## Screening crystals that contain selenium for a given maximum zone-centre phonon frequency without LO shift

Question: which of 15 crystals that contain selenium reaches a maximum zone-centre phonon frequency without LO shift of 377.88 cm⁻¹, within 9.00 cm⁻¹? Candidates are taken one by one and calculated with Stillinger-Weber in LAMMPS 22 Jul 2025.

The volume per atom of each candidate is known from earlier calculations:

```
candidate           volume per atom (Å³)
Zn4Te2SeS (P3m1)                  24.931
Hg4TeSe3 (P-43m)                  29.476
CdHg2Se3 (P3m1)                   27.992
Hg6SeS5 (P-4m2)                   25.603
ZnCd3TeSe3 (P3m1)                 27.873
Cd3TeSeS (Cm)                     28.607
Cd4HgSe5 (P6_3mc)                 27.773
ZnHg2SeS2 (Cm)                    24.229
HgSe (wurtzite)                   28.149
Zn5TeSe2S2 (I-4m2)                22.864
Cd5HgSeS5 (Cm)                    25.350
Hg4Te2SeS (P-42m)                 29.966
Zn6Se5S (P3m1)                    22.299
Cd4Te2SeS (P3m1)                  29.931
Cd2HgSe2S (Imm2)                  26.824
```

For crystals that contain selenium, earlier results suggest that volume per atom and maximum zone-centre phonon frequency without LO shift move in opposite directions: a larger volume per atom usually means a lower maximum zone-centre phonon frequency without LO shift. This is how the candidates are chosen. The search begins with Cd3TeSeS, whose maximum zone-centre phonon frequency without LO shift is 353.94 cm⁻¹. Too low, so a smaller volume per atom is wanted next. ZnCd3TeSe3, with 27.873 Å³, gives 297.55 cm⁻¹. For ZnCd3TeSe3 the value went the wrong way. This shows that volume per atom is only a rough guide, and the search continues. Since the value lies below the target, we take Cd5HgSeS5, whose volume per atom is smaller at 25.350 Å³. Its result is 375.40 cm⁻¹. That matches the target 377.88 cm⁻¹ within the tolerance, and the search ends after three runs.